Objective: find the pressure at which the volume per atom of Si4PbC7 (P-6) reaches 12.44 Å³, within 0.04 Å³. Method: LDA calculations in GPAW 26.7.0. Runs are available only at the following settings: 0, 1, 2 and 3 GPa.

The first run, at 0 GPa, gives 13.31 Å³. Value so far: too high. Known behaviour: pressure lowers the volume per atom. Next setting: 2 GPa, result 12.68 Å³. The last two runs, joined by a straight line, give an estimate of about 2.8 GPa. The next run is at 3 GPa, the nearest setting available, and gives 12.45 Å³. This is within tolerance of the target, and the search ends.